We look for the biaxial strain in the (0001) plane that brings the mean nearest-neighbour distance of SnS2 (CdI2 type) to 2.5862 Å, allowing a deviation of 0.0020 Å. The runs are optB86b-vdW calculations carried out in VASP. Calculations are available only at -2, -1, 0, +1 and +2 %, so the answer has to be chosen from among these settings.

Starting at 0 %, the result is 2.5920 Å. As the value we have is too high, we use the fact that stretching a crystal usually moves its atoms apart to decide where to go next. This points to -1 %, for which the calculation gives 2.5819 Å. Although 2.5862 Å falls between the results for the neighbouring settings -1 % and 0 %, neither of them comes within the tolerance, so the search ends without a match. Of the two, -1 % comes closest with 2.5819 Å, and interpolating linearly between them puts the target near -0.6 %.